The question considered is which of 12 crystals of three elements reaches an effective electron mass of 1.01 mₑ, with a tolerance of 0.02 mₑ. The effective electron mass is computed candidate by candidate, with WC in SIESTA 5.4.2. All calculations start from structures previously relaxed with PBE. For reference, the band gaps of the candidates, taken from earlier calculations, are as follows.

| candidate | band gap (eV) |
|---|---|
| Al2Ga3P5 (I-4m2) | 1.4 |
| Ba2Bi2O5 (P2_1/c) | 2.0 |
| ScInO3 (R3c) | 2.6 |
| ZrSi5N8 (I-4) | 3.2 |
| Si2SnC3 (Cm) | 0.8 |
| Pb3SeS2 (Imm2) | 0.5 |
| MgZn3Se4 (P3m1) | 1.4 |
| LuIn3O6 (R3) | 1.6 |
| K2Pd3Te4 (Fddd) | 0.3 |
| BiSbO4 (I4_1/a) | 2.1 |
| Sc2GaN3 (Immm) | 0.8 |
| CaHfO3 (cubic perovskite) | 3.6 |

For crystals of three elements, earlier results indicate that band gap and effective electron mass mostly rise together. Candidates with a larger band gap are therefore expected to have a larger effective electron mass.

For Al2Ga3P5, the first crystal calculated, the effective electron mass is 0.31 mₑ.

Too low, so the search moves to a larger band gap. ZrSi5N8, with 3.2 eV, gives 1.01 mₑ.

The result is close enough to 1.01 mₑ, so this is the crystal that was looked for. The search took two runs.